Selection of a crystal by maximum zone-centre phonon frequency without LO shift from crystals of space group R-3m

The task was to identify which of 10 crystals of space group R-3m has a maximum zone-centre phonon frequency without LO shift of 179.9 cm⁻¹ within 20.0 cm⁻¹. The maximum zone-centre phonon frequency without LO shift was computed successively for individual candidates with PET-MAD-S 1.6 in UPET. For each candidate, the mean nearest-neighbour distance is already available from earlier calculations and is given in the table below.

```
candidate,mean nearest-neighbour distance (Å)
TiZn2AuPd4,2.612
Ag4AsH,2.259
RbTe2Se6,2.730
Sc4GaN5,2.207
Sc4AlN5,2.189
SrMgI4,3.016
YTaC2,2.322
Sc4InN5,2.248
La2GaAu4Sb,2.909
ZrHfTi2N4,2.183
```

Earlier results establish a tendency within crystals of space group R-3m: those with a larger mean nearest-neighbour distance mostly have a lower maximum zone-centre phonon frequency without LO shift. The candidates were chosen with this in mind. The first candidate, TiZn2AuPd4, gives a maximum zone-centre phonon frequency without LO shift of 221.0 cm⁻¹. Since the result is too high, RbTe2Se6, whose mean nearest-neighbour distance is larger at 2.730 Å, was calculated next, giving 184.1 cm⁻¹. This agrees with the target of 179.9 cm⁻¹ within the tolerance, so this crystal is the one sought, identified after two runs.